### A screen of crystals that contain zirconium by c-axis Drude plasma energy

Among 8 crystals that contain zirconium, the search looks for one with a c-axis Drude plasma energy of 0.31 eV (within 0.03 eV). Each candidate is calculated separately with PBE+D3(BJ) in VASP. Previous calculations provide the volume per atom of each candidate. They are summarised in the table below.

| candidate | structure | volume per atom (Å³) |
|---|---|---|
| ZrTe2 | CdI2 type | 28.4 |
| ZrTaSe4 | P-3m1 | 22.8 |
| ZrF | R-3m | 16.6 |
| ZrPtSe4 | P-3m1 | 22.2 |
| ZrMoTeS3 | P3m1 | 20.4 |
| Zr2Te2SeS | P3m1 | 25.9 |
| ZrTeSe | P3m1 | 26.5 |
| ZrNbSe4 | P-3m1 | 22.3 |

Among crystals that contain zirconium, earlier results suggest that a larger volume per atom mostly goes with a higher c-axis Drude plasma energy. The search uses this to choose the next candidate.

First, Zr2Te2SeS is calculated. Its c-axis Drude plasma energy is 0.63 eV.

That is above the target. The next candidate therefore has a smaller volume per atom: ZrTaSe4, at 22.8 Å³, which gives 0.76 eV.

Against the rule of thumb, the result moved away from the target with ZrTaSe4. The volume per atom does not account for everything, so the search goes on. To bring the result down, the search picks a crystal with a smaller volume per atom: ZrMoTeS3 (20.4 Å³). It gives 0.31 eV.

The search stops here, since this crystal is the one that was looked for.